The band gap of crystals that contain indium and a search for a target value

Among 12 crystals that contain indium, I look for one with a band gap of 2.3 eV, allowing 0.1 eV either way. Each candidate is calculated separately with PBE+D3 in SIESTA. For the structures themselves I relied on a prior relaxation with PBEsol.

As a guide, here is the known mean atomic mass of each candidate.

```
candidate	structure	mean atomic mass (u)
AlGa2InO6	Cm	38
Al3InO6	R3	29
Ga5InP6	Cm	54
GaIn3P4	P-43m	67
AlInO3	P6_3/mmc	38
Al3In2As5	C2	69
AlGaInN3	P2_1	42
ZnIn2Se4	Aem2	87
Al2GaInO6	R3	33
Ga3InO6	R3	42
Ga3In2N5	R3m	51
Al3In2P5	Imm2	47
```

Within crystals that contain indium, the earlier data show that a higher mean atomic mass usually means a smaller band gap. This guides which crystal I look at next. I start with Ga3InO6, whose band gap comes out as 2.1 eV. Too low, so the next candidate should have a lower mean atomic mass. I pick AlGa2InO6, with 38 u, which gives 2.3 eV. This candidate is the one I wanted, found after two runs.